One candidate at a time, r2SCAN+SOC runs in the unnamed plane-wave code look for a crystal among 13 crystals of space group P3m1 with a mean nearest-neighbour distance of 2.57 Å, within 0.03 Å.

Below, the mean atomic mass of each candidate, known in advance.

| candidate | mean atomic mass (u) |
|---|---|
| MgCd5Te3Se3 | 101 |
| ZrHfTaN3 | 82 |
| AlInSbN | 69 |
| WSiN2 | 60 |
| Al3Ga2InN6 | 35 |
| Hg4SeS3 | 122 |
| GaAlN2 | 31 |
| Cd5HgS6 | 80 |
| CdHgSnSe3 | 111 |
| ZrHf2TaN4 | 86 |
| Ge3Pb2C | 107 |
| GaAlP2 | 40 |
| GaAlAs2 | 62 |

The choice is guided by earlier results for crystals of space group P3m1: a higher mean atomic mass has mostly come with a larger mean nearest-neighbour distance.

1. Ge3Pb2C comes first. Its mean nearest-neighbour distance is 2.32 Å.
2. To go up, the next choice is Hg4SeS3, whose mean atomic mass of 122 u is higher. It gives 2.57 Å.

With this result the search has found its crystal, after two runs.